### The mean nearest-neighbour distance of Ir (fcc) as a function of pressure: work so far

For Ir (fcc), the task is to tune the pressure until the mean nearest-neighbour distance is 2.689 Å, within 0.002 Å. Each setting is calculated with MS2 in GPAW. The calculations can be done at 0, 5, 10 and 20 GPa and at no other settings.

The search begins at 0 GPa, with a result of 2.700 Å.

Our current value was too high. Physics helps here: pressure usually brings the atoms closer together. That fixes the side of the next setting, 5 GPa, and the run there gave 2.689 Å. The value is within the tolerance, and we stopped the search at this point, after two runs in total.